Searching among crystals of space group P3m1 for a set value of elastic constant C11

This search covers 9 crystals of space group P3m1. The target is an elastic constant C11 of 286.28 GPa, within 5.00 GPa. PET-OMAD-S calculations in UPET are run for one candidate at a time.

The candidates and their volumes per atom, known from earlier calculations, are shown in the table below.

| candidate | volume per atom (Å³) |
|---|---|
| CaPb2BiAs | 31.4 |
| Zn2CdHgSe2S2 | 23.6 |
| GaIn2Sb3 | 32.6 |
| Y2AlInN4 | 15.4 |
| AlGa2As2P | 21.9 |
| CaMg2BiAs | 26.1 |
| AlInBi2 | 34.9 |
| InCuAu2Sb | 19.7 |
| Nb6WAs5C2 | 15.1 |

Among crystals of space group P3m1, a larger volume per atom mostly goes with a lower elastic constant C11. The search uses this rule to choose the next candidate. The calculation for Zn2CdHgSe2S2 comes first. It yields 86.71 GPa. The value is below the target. The next candidate needs a smaller volume per atom. Y2AlInN4 has 15.4 Å³ and gives 174.92 GPa. Too low, so we move to a smaller volume per atom. The candidate is Nb6WAs5C2, at 15.1 Å³. The calculation yields 286.49 GPa. This matches the target of 286.28 GPa within the tolerance. It is the crystal that was sought.